Matching a set work function within a group of films with (110) faces

Calculations with AM05 in SIESTA search 9 films with (110) faces for a work function of 4.7 eV, within 0.1 eV. One candidate is calculated at a time.

The table lists the candidates with their mean nearest-neighbour distance. The values come from earlier calculations.

```
candidate,crystal structure,film,mean nearest-neighbour distance (Å)
NiRu(110),P4/mmm,10.9 Å,2.50
ZnSnSb2(110),I-42d,6.6 Å,2.70
NaBi(110),P4/mmm,12.0 Å,3.36
CaCdAu2(110),Heusler,9.7 Å,2.92
AlInP2(110),–,"8 Å, Al at the surface",2.49
La2MgCd(110),–,"11 Å, Mg at the surface",3.29
TiFe(110),–,"12 Å, Fe at the surface",2.47
NiSiGe(110),–,"8 Å, Si at the surface",2.36
MnCoNiPd(110),Pmm2,8.6 Å,2.43
```

Earlier results for films with (110) faces show that those with a larger mean nearest-neighbour distance mostly have a smaller work function. This trend guided the choice of candidates.

The first candidate is NaBi(110). Its work function is 3.2 eV. This lies below the target. A smaller mean nearest-neighbour distance is needed. ZnSnSb2(110) has 2.70 Å and gives 4.5 eV. By a linear estimate, the target lies at a mean nearest-neighbour distance of about 2.60 Å. The nearest candidate left is NiRu(110) (2.50 Å). It gives 4.7 eV. The search ends with NiRu(110). Its value of 4.7 eV meets the target.